For Y2SeO2 (P-3m1), the aim is a volume per atom of 17.683 Å³ within 0.020 Å³. The strain along [0001] under uniaxial stress is varied, and each setting is calculated with PBE in VASP. We were able to run the calculations at -2, -1, 0, +1 and +2 %, and at no other settings.

We begin at 0 %, which yields 17.501 Å³. Because stretching a crystal usually gives it more volume, a result that is too low tells us which side of the range to try next. We therefore choose +2 % and obtain 17.670 Å³. This lies within the tolerance, which completes the search.